### Finding a given electron affinity among films that contain mercury

Candidates: 12 films that contain mercury. Target electron affinity 3.86 eV ± 0.03 eV. One calculation per candidate, PBE, GPAW 26.7.0.

Band gap for each candidate, from earlier calculations:

| candidate | crystal structure | film | band gap (eV) |
|---|---|---|---|
| Zn2CdHgS4(11-20) | P3m1 | 4.0 Å | 2.2 |
| Hg3TeSeS(11-20) | P3m1 | 4.5 Å | 1.2 |
| Hg5Te3Se2(100) | Imm2 | 9.2 Å | 0.7 |
| Hg2SeS(11-20) | P3m1 | 8.7 Å | 0.9 |
| ZnHgSe2(11-20) | R3m | 6.3 Å | 1.2 |
| Cd2HgTe3(100) | I-4m2 | 9.4 Å | 1.1 |
| CdHg2S3(11-20) | P3m1 | 4.2 Å | 1.5 |
| ZnHgTeSe(11-20) | R3m | 8.8 Å | 1.1 |
| Hg3Te2Se(110) | – | 14 Å, Se at the surface | 0.2 |
| ZnCdHgTe3(010) | Cm | 9.2 Å | 1.2 |
| HgSe(10-10) | P3_221 | 8.7 Å | 1.1 |
| Zn2Hg2SeS3(11-20) | P3m1 | 6.1 Å | 1.6 |

The choice of candidates relies on earlier results for films that contain mercury, in which a larger band gap has mostly come with a smaller electron affinity. The first candidate, Zn2Hg2SeS3(11-20), gives 4.30 eV. Too high, so the search moves to a larger band gap. Zn2CdHgS4(11-20), with 2.2 eV, gives 3.86 eV. Accepted as the crystal looked for. Total: two runs.